## Selecting one of the crystals of space group Imm2 that contain selenium by its bulk modulus

Which of 13 crystals of space group Imm2 that contain selenium has a bulk modulus of 50.46 GPa, within 0.60 GPa? To answer this, we calculate the bulk modulus of one candidate after another with SevenNet-l3i5 in SevenNet 0.13.0.

We begin from the values of volume per atom found in earlier calculations, which are given for each candidate in the table.

| candidate | volume per atom (Å³) |
|---|---|
| Cd7Te2Se2S3 | 29.8 |
| Zn4HgTeSe4 | 26.1 |
| Mg3Se2S | 25.6 |
| Hg3TeSe2 | 32.9 |
| Mg2Hg3Se5 | 29.4 |
| Hg5TeSe2S2 | 30.3 |
| ZnCdHgSe3 | 28.0 |
| Zn5TeSe3S | 24.1 |
| Zn3CdHgSe5 | 26.2 |
| Zn7Te2Se2S3 | 23.7 |
| Zn3TeSe2 | 25.5 |
| Zn5TeSe2S2 | 23.3 |
| Mg5TeSe2S2 | 26.5 |

Among crystals of space group Imm2 that contain selenium, a larger volume per atom has mostly gone together with a lower bulk modulus in earlier results. We use this tendency to choose among the candidates. We begin with Mg5TeSe2S2, for which the calculation gives 44.78 GPa. As the result is too low, we proceed to Zn7Te2Se2S3, whose volume per atom of 23.7 Å³ is smaller. The calculation gives 57.23 GPa. Joining the last two results by a straight line, we expect the target at a volume per atom of roughly 25.2 Å³. Among the candidates left, Zn3TeSe2 (25.5 Å³) is nearest, and its result is 52.45 GPa. A straight line through the last two results puts the target at a volume per atom of about 26.2 Å³. Of the remaining candidates, Zn3CdHgSe5 comes nearest (26.2 Å³), and it gives 50.18 GPa. The result matches the target of 50.46 GPa within the tolerance, so this is the crystal we were looking for.